### Screening crystals of space group Ima2 for a target density of states near the Fermi level

One candidate at a time, PBEsol calculations in VASP give the density of states near the Fermi level of 11 crystals of space group Ima2, until one reaches 0.09 states/eV per atom within 0.01 states/eV per atom.

Earlier calculations provide the volume per atom for the candidates as follows.

| candidate | volume per atom (Å³) |
|---|---|
| FeCoB | 8.54 |
| SiGeSn | 25.21 |
| FeSnPb | 19.56 |
| FePdB | 10.30 |
| Hg2TeS | 24.50 |
| HfWSi | 16.00 |
| HfTaSi | 16.85 |
| FeSiPb | 16.31 |
| FeGePb | 17.38 |
| LuZnSn | 21.29 |
| LaZnSn | 25.05 |

In crystals of space group Ima2, the density of states near the Fermi level is mostly lower when the volume per atom is larger, as earlier results show. The search uses this trend to pick candidates. The first run, for HfTaSi, yields a density of states near the Fermi level of 0.54 states/eV per atom. With the value too high, SiGeSn follows, with a larger volume per atom of 25.21 Å³. It yields 0.10 states/eV per atom. The value meets the target 0.09 states/eV per atom within the tolerance, so this crystal is the result of the search.